Using PBE in GPAW, the mean nearest-neighbour distance of CuO2 (Fd-3m) is calculated at several values of the biaxial strain in the (001) plane until it comes to 1.935 Å, within 0.002 Å. Possible runs are restricted to the settings 0, +0.75, +1.5 and +2.25 %.

We start at +2.25 % and obtain 1.919 Å.

First run: extreme setting, value too low. Only the settings on one side remain, so +0.75 % comes next. Result: 1.935 Å.

This is within the tolerance, so the search stops here.